At which strain along [010] under uniaxial stress does the minimum direct gap of SiGeN2O (P2_1) come to 3.86 eV, within 0.01 eV? I answered this with calculations using revTPSS in VASP 6.6.1. The structures used here are those obtained from an earlier relaxation with PBEsol. Only -2, -1, 0, +1 and +2 % can be used as settings.

At 0 %, the first calculation yields 3.93 eV. This is above the target, and a single run does not show which way to go, so I made a second run at +1 %. It gives 3.87 eV. This run, at +1 % with 3.87 eV, satisfies the target, and I stopped the search after two runs.